The task is to find the pressure at which CsNaS (P4/nmm) has a volume per atom of 29.3 Å³, to within 0.1 Å³. Calculations with PET-MAD-S 1.6, run in UPET, are used for this. Calculations are available only at the following settings: 0, 0.5, 1 and 1.5 GPa.

The first run, at 0 GPa, gives 29.9 Å³. The value so far is too high. Since pressure lowers the volume per atom, the next setting is 1 GPa, which gives 28.7 Å³. A linear estimate gives about 0.50 GPa. The next run uses the nearest available setting, 0.5 GPa, and yields 29.3 Å³. This meets the target of 29.3 Å³ within the tolerance. The search is complete.